## Searching among crystals that contain selenium for a given density

Calculations with PBEsol in the unnamed code are used to find which of 12 crystals that contain selenium reaches a density of 6.825 g/cm³, within 0.100 g/cm³. We go through the candidates one by one.

The mean atomic mass of every candidate is known beforehand and is shown below.

```
candidate      structure  mean atomic mass (u)
CdPbSe2             P3m1                119.39
GeBi2Te2Se2         R-3m                129.10
Li2Al2SeS3            C2                 30.37
Cd6TeSe3S2            P2                 91.92
In2CuAgTe2Se2         C2                101.77
GaCdSbSe             R3m                 95.72
ZnCu2GeTeSe3          P1                 78.70
HgCdSe2             P3m1                117.74
ZnGaAgSe3             Cm                 79.98
InSe              I4/mmm                 96.90
ZnPbSeS           P4/mmm                 95.90
MgZn3SeS3           P3m1                 49.45
```

Among crystals that contain selenium, a higher mean atomic mass has mostly gone with a higher density in earlier results. This helps us decide which candidate to try. We start the search with ZnCu2GeTeSe3 and obtain 5.779 g/cm³. The value is below the target. We therefore choose InSe, which has a higher mean atomic mass of 96.90 u, and obtain 6.627 g/cm³. Drawing a straight line through the last two results, we expect the target near a mean atomic mass of 101.15 u. The closest remaining candidate is In2CuAgTe2Se2 at 101.77 u, and it gives 5.960 g/cm³. With In2CuAgTe2Se2 we moved away from the target, not toward it. The mean atomic mass is a guide, not a rule, so the search continues. We are below the target, so the next crystal should have a higher mean atomic mass. HgCdSe2 fits, with 117.74 u, and gives 6.859 g/cm³. The result lies within the tolerance, so we have found the crystal we wanted after four runs.